Finding the pressure that gives AlCuAg2 (P4/mmm) the wanted Fermi velocity

For AlCuAg2 (P4/mmm), I want to know at which pressure the Fermi velocity equals 11.20 ×10⁵ m/s to within 0.01 ×10⁵ m/s. I run Quantum ESPRESSO with PBE+D3(BJ) at a series of settings to find out. I did not relax the structures in this step. They come from an earlier relaxation with PBEsol. My runs are restricted to 0, 4, 8 and 16 GPa.

I started at 0 GPa, which gives 11.00 ×10⁵ m/s. First run: extreme setting, value too low. Remaining settings lie on one side. Run at 4 GPa gives 11.06 ×10⁵ m/s.

A straight line through the last two runs reaches the target at about 13.3 GPa. The nearest available setting is 16 GPa, which gives 11.20 ×10⁵ m/s. Since this is within the tolerance, no further runs were needed.